## Finding a crystal with a given transverse speed of sound among crystals that contain rubidium

Here the question is which of 11 crystals that contain rubidium reaches a transverse speed of sound of 2.5 km/s, give or take 0.1 km/s. The transverse speed of sound is computed for one candidate at a time, with PET-OMat-S+D3(BJ) in UPET.

For all candidates, the mean atomic mass is known in advance:

```
candidate                  mean atomic mass (u)
RbKLa2S4 (C2/m)                              66
CsRbMgSe2 (P-4m2)                            80
RbMgSb (P4/nmm)                              77
RbKMn2F6 (Fm-3m)                             35
RbIn2AgBr8 (P-1)                             89
RbKSe3 (Cm)                                  72
RbKLa2Se4 (C2/m)                             90
CsRbPb2Cl6 (Pmn2_1)                          85
RbMnF3 (cubic perovskite)                    39
Rb2Au2ICl5 (P1)                              87
Rb4PdPtC4 (C2/m)                             69
```

The choice is guided by earlier results for crystals that contain rubidium, in which a higher mean atomic mass mostly goes with a lower transverse speed of sound.

1. We start with RbKMn2F6, which gives 2.8 km/s.
2. The result lies above the target, so we pick RbMnF3, whose mean atomic mass of 39 u is higher. Its result is 2.7 km/s.
3. The result is too high. Going to a higher mean atomic mass leads us to RbKLa2S4 (mean atomic mass 66 u), with a result of 2.5 km/s.

With this result inside the tolerance, the search stops here, after three runs.